I search 10 crystals that contain calcium for a bulk modulus of 30 GPa, allowing 6 GPa. One candidate at a time, I compute the bulk modulus with PBEsol in VASP 6.6.1.

Here is the volume per atom of each candidate as known from earlier calculations.

| candidate | structure | volume per atom (Å³) |
|---|---|---|
| Ca2Nb2O7 | C2/m | 15.847 |
| CaScSiH | P-6m2 | 18.574 |
| Rb2Ca2BrCl5 | Cmmm | 31.114 |
| BaCaTi2O6 | P4/mmm | 11.998 |
| BaCa2Sb2 | P-3m1 | 37.627 |
| CaMg2ZnCd2Se6 | Cm | 27.481 |
| CaPbO3 | R-3 | 14.419 |
| CaRuO3 | cubic perovskite | 11.580 |
| CaPbSe2 | P4/mmm | 27.062 |
| CaAuAs | P6_3mc | 21.699 |

Among crystals that contain calcium, a larger volume per atom has mostly gone with a lower bulk modulus in earlier results, and this guides my choice.

I start with CaAuAs, whose bulk modulus comes out as 64 GPa. Too high. I move to a larger volume per atom and choose CaMg2ZnCd2Se6 (27.481 Å³), which gives 47 GPa. The straight line through the last two results crosses the target at a volume per atom of about 33.263 Å³. I therefore calculate Rb2Ca2BrCl5 (31.114 Å³), which gives 25 GPa. That matches the target of 30 GPa within the tolerance, so I stop here.